### Matching a set density within a group of crystals that contain titanium

We look among 13 crystals that contain titanium for a density of 3.8 g/cm³ within 0.2 g/cm³, calculating one candidate after another with PBE in CP2K.

The mean atomic mass, already known, is listed for each candidate:

\begin{tabular}{lr}
\hline
candidate & mean atomic mass (u) \\
\hline
MgTiO3 (R3c) & 24.0 \\
ZrHfTiN3 (P3m1) & 59.9 \\
TiCrCN (P4/mmm) & 31.5 \\
Sr2ZrTiO6 (P4/mcc) & 41.0 \\
Ti3WSi4 (Pm) & 55.0 \\
Ti4Co7Ge6 (Im-3m) & 61.2 \\
SrCaTi2O6 (Amm2) & 31.9 \\
Ti2SnPbS6 (P4/mmm) & 61.4 \\
Ba4ZrHfTi2O12 (I4/mmm) & 55.3 \\
Ti2Al5Ni (P2) & 36.2 \\
Ti3Ga (P6\_3/mmc) & 53.3 \\
Ti2Si3Ge (C222) & 42.1 \\
TiNb (Pmmn) & 70.4 \\
\hline
\end{tabular}

The choice is guided by earlier results for crystals that contain titanium: a higher mean atomic mass mostly means a higher density.

For Ti4Co7Ge6, tried first, the density comes out at 7.7 g/cm³.

Above the target, so a lower mean atomic mass is needed: TiCrCN, at 31.5 u, gives 5.5 g/cm³.

To come down, the search turns to a lower mean atomic mass: MgTiO3 (mean atomic mass 24.0 u) yields 3.8 g/cm³.

MgTiO3 gives 3.8 g/cm³ and meets the target. Total: three runs.